The volume per atom of Ge7Sn (Amm2) should reach 24.507 Å³, within 0.020 Å³. The strain along [100] under uniaxial stress needed for this is found from PBEsol calculations in GPAW. Calculations are available only at the following settings: -2, -1, 0, +1 and +2 %.

At 0 %, the first run yields 24.374 Å³. It is known that stretching a crystal usually gives it more volume. As the value is too low, the search moves to +1 % and obtains 24.500 Å³. The value falls inside the tolerance around the target, 24.507 Å³, and the search ends.